The aim was to find the pressure at which the volume per atom of MnCo2 (CdI2 type) reached 9.964 Å³ within 0.010 Å³. This was determined from r2SCAN calculations in VASP 6.6.1. The grid of settings comprised 0, 2.5, 5 and 7.5 GPa only.

Starting at 5 GPa, we obtained 9.889 Å³.

The run so far had given a value that was too low. The next setting, 0 GPa, was taken on the side indicated because pressure lowers the volume per atom. It yielded 10.053 Å³.

A linear estimate from the last two runs placed the target near 2.7 GPa, so the next run was made at 2.5 GPa, the closest available setting. It gave 9.969 Å³.

This agreed with the target of 9.964 Å³ within the tolerance, and no more runs were needed after three runs.